# Finding the share of N replaced by C that gives Hf4N3 (I4/mmm) a chosen mean nearest-neighbour distance

The task is to find the share of N replaced by C at which the mean nearest-neighbour distance of Hf4N3 (I4/mmm) reaches 2.243 Å, within 0.002 Å. Calculations with PBE in VASP answer it. The search is limited to 0, 33.3, 66.7, 83.3 and 100 %. Runs cannot be made at any other setting.

A first calculation at 66.7 % gives 2.261 Å.

The result lies above the target. A second setting is needed to see the trend. At 83.3 %, the value is 2.268 Å.

A straight line through the last two runs reaches the target at about 24 %. The nearest available setting is 33.3 %. It gives 2.242 Å.

The target is met. The search ends here, after three runs.